At which biaxial strain in the (0001) plane does the band gap of InNi2SbO6 (R3) reach 1.03 eV, within 0.01 eV? We answer this with r2SCAN calculations in the unnamed code. All crystal structures had been relaxed with PBEsol before these calculations. Calculations exist for -2, -1, 0, +1 and +2 % and for no other settings.

Starting at 0 % yields 1.09 eV. Above target. With only one run the direction is unclear, so we test +1 %, which gives 1.07 eV. The linear estimate is about +3.0 %. We use +2 %, the nearest setting, and obtain 1.04 eV. The result meets the tolerance. We stop here.